# On the pressure needed for a given maximum zone-centre phonon frequency without LO shift in SiC (wurtzite)

For SiC (wurtzite), the aim is a maximum zone-centre phonon frequency without LO shift of 838.36 cm⁻¹, within 1.00 cm⁻¹, and the pressure needed for it is sought through calculations with PBEsol in GPAW 26.7.0. Runs could be performed at 0, 1.5, 3 and 6 GPa and at no other settings.

The first run, at 0 GPa, gives 826.22 cm⁻¹. With the first run placed at the extreme end of the range and its result too low, the search could only move in one direction. 3 GPa was therefore tried next, giving 838.81 cm⁻¹.

Since this is within the tolerance of the target value, the search was complete after two runs. For exactly 838.36 cm⁻¹, interpolation between the runs suggests about 2.89 GPa.